Using CP2K with rev-vdW-DF2, candidates among 14 crystals that contain chlorine are calculated one by one until one has a density of 3.286 g/cm³, within 0.090 g/cm³. The mean atomic mass, already known, is listed for each candidate:

```
candidate      structure  mean atomic mass (u)
CsCuCl2           P4/nmm                 66.84
CsRbTlBiCl6        F-43m                 84.44
NbS2Cl2             C2/m                 45.59
GaCuCl4             C2/m                 45.84
Na3LiCl4           Pm-3m                 27.21
Rb2LuTlCl6        P4/mmm                 76.30
GaCuCl4             Cmmm                 45.84
H3CCl             P2_1/c                 10.10
Cs2PtCl6           Fm-3m                 74.84
CuCl         zinc blende                 49.50
SrHCl             P4/nmm                 41.36
Cd4AsPCl2             P1                 78.30
In2PCl             P-6m2                 74.02
Li5PS4Cl2           Amm2                 22.07
```

Earlier results for crystals that contain chlorine show that those with a higher mean atomic mass mostly have a higher density. This guides the choice.

For Li5PS4Cl2, taken first, the density is 1.981 g/cm³. The result is below target. Next comes GaCuCl4 (C2/m), whose mean atomic mass is higher at 45.84 u, and it gives 3.582 g/cm³. By a straight-line estimate the target lies at a mean atomic mass of about 41.45 u. Next is SrHCl (41.36 u), the closest left: 3.514 g/cm³. Drawing a straight line through the two latest points gives a mean atomic mass of roughly 26.34 u. Na3LiCl4, with 27.21 u, is nearest and yields 2.114 g/cm³. Closest so far: SrHCl, at 3.514 g/cm³. The search rule and the results point to a mean atomic mass from 27.21 u to 41.36 u for the wanted crystal, and no untried candidate has one in that range. Search closed after four runs with no crystal found.